The question here is at which biaxial strain in the (100) plane the density of YSc4GaN6 (Cm) comes within 0.007 g/cm³ of 5.040 g/cm³. I answered it with PBEsol calculations in VASP 6.6.1. My runs can be set up at -0.5, 0, +0.5 and +1 % and nowhere else.

At +1 %, the first run gives 4.988 g/cm³.

The current value is too low. From physics, stretching a crystal usually lowers its density. The next setting is therefore +0.5 %, and there the value is 5.026 g/cm³.

That was the right direction, but not far enough. The next run, at 0 %, gives 5.063 g/cm³.

The target of 5.040 g/cm³ lies between the results for 0 % and +0.5 %, two neighbouring settings, but neither result is within the tolerance. The closer of the two is +0.5 %, with 5.026 g/cm³. A straight line between the two results reaches 5.040 g/cm³ at about +0.31 %.

The table below lists all runs described above, in the order in which I made them.

| strain (%) | density (g/cm³) |
|---|---|
| 1 | 4.988 |
| 0.5 | 5.026 |
| 0 | 5.063 |